A crystal with an elastic constant C11 of 119.39 GPa (tolerance 10.00 GPa) is sought among 15 crystals that contain scandium. Each candidate is calculated in turn, using PET-MAD-S 1.6 in UPET.

Earlier calculations give the mean nearest-neighbour distance of all candidates. They are collected in the following table.

| candidate | mean nearest-neighbour distance (Å) |
|---|---|
| ScAgS2 (P-42_1m) | 2.5506 |
| Sc3AlIn2N6 (P3m1) | 2.0600 |
| ScAl3C3 (P6_3/mmc) | 2.0638 |
| ScTaP2 (P-6m2) | 2.5599 |
| ScCuTe2 (I-42d) | 2.6552 |
| LaSc2S4I (P4/mmm) | 2.6169 |
| ScTi5 (P-62m) | 2.9022 |
| NaScW2O8 (I-4) | 1.8792 |
| Sc2CuAg (P4mm) | 2.7980 |
| ScIrSi3 (I4mm) | 2.4399 |
| NaSc2AgTe3Se (P4/mmm) | 2.9194 |
| YScIn2N4 (P3m1) | 2.1501 |
| Sc5InN6 (P4/mmm) | 2.2294 |
| Sc2GeS (R-3m) | 2.6838 |
| Sc2Nb2Al3 (P6/mmm) | 2.7251 |

Earlier results for crystals that contain scandium show that those with a larger mean nearest-neighbour distance mostly have a lower elastic constant C11. This trend, which holds for crystals that contain scandium, was used to guide the choice.

For Sc2Nb2Al3, taken first, the elastic constant C11 is found to be 198.80 GPa. This is too high, so a crystal with a larger mean nearest-neighbour distance is taken next: NaSc2AgTe3Se, with 2.9194 Å. It gives 108.14 GPa. A straight line through the last two results puts the target at a mean nearest-neighbour distance of about 2.8953 Å. Of those left, ScTi5 comes nearest (2.9022 Å) and gives 120.14 GPa. This result meets the target of 119.39 GPa, so the crystal sought has been found, after three runs.